This search sought the biaxial strain in the (001) plane giving PbZrO3 (P4mm) a maximum zone-centre phonon frequency without LO shift of 545.4 cm⁻¹, within 0.8 cm⁻¹. All runs used PBEsol with VASP. Runs were possible only at -0.75, 0, +0.75 and +1.5 %.

A first calculation at +0.75 % returned 549.4 cm⁻¹. The value was above the target. With a single run the direction was unknown, so a second run followed at 0 %, giving 553.7 cm⁻¹. The last two results, joined by a straight line, pointed to about +1.45 %. The nearest setting was +1.5 %, which gave 545.5 cm⁻¹. This was within the tolerance, and the search for 545.4 cm⁻¹ ended after three runs.